The target is an entropy at 298 K of 36.6 J/(K·mol of atoms) for Li2Se (antifluorite), within 0.5 J/(K·mol of atoms), and the setting to find is the share of Li replaced by Na. The runs used PET-OMAD-S in UPET. We can only run the calculations at 0, 12.5, 50, 87.5 and 100 %.

Run one, at 12.5 %: 27.4 J/(K·mol of atoms).
Since the result is too low and a single run shows no direction, I ran 0 % next. It gives 25.6 J/(K·mol of atoms).
Drawing a straight line through the last two results puts the target near 76 %. I ran the nearest setting, 87.5 %, and got 36.5 J/(K·mol of atoms).
That is within the tolerance of the target, so the search ends here.

Here are the runs, in the order in which they were made:

```
share replaced (%)  entropy at 298 K (J/(K·mol of atoms))
12.5                                                 27.4
0                                                    25.6
87.5                                                 36.5
```